### The surface energy of films with (10-10) faces compared with a target value

The task is to find, among 8 films with (10-10) faces, one with a surface energy of 1.42 J/m², to within 0.04 J/m². Each candidate is calculated separately with PBEsol in VASP 6.6.1. Values of the mean nearest-neighbour distance for all candidates, known from earlier calculations, are given here.

```
candidate        crystal structure    film  mean nearest-neighbour distance (Å)
AlSb(10-10)               wurtzite  15.0 Å                                2.648
LaZnPd2(10-10)            P6_3/mmc   3.8 Å                                2.591
BN(10-10)                 wurtzite   8.8 Å                                1.497
CoNiS2(10-10)                P-3m1  11.6 Å                                2.228
MgS(10-10)                wurtzite   7.0 Å                                2.365
Cr3NiSb4(10-10)              P-3m1  10.3 Å                                2.620
PtTe2(10-10)             CdI2 type  14.0 Å                                2.653
MgO(10-10)                wurtzite  11.4 Å                                1.934
```

Earlier data on films with (10-10) faces show a tendency that helps here. Those with a larger mean nearest-neighbour distance mostly have a lower surface energy, and the next candidate is chosen accordingly.

The first candidate is MgS(10-10), with a surface energy of 0.57 J/m². Since the result lies below the target, we turn to a crystal with a smaller mean nearest-neighbour distance. This is MgO(10-10), at 1.934 Å, and it gives 1.41 J/m². The search ends with MgO(10-10), whose value of 1.41 J/m² meets the target of 1.42 J/m². It took two runs.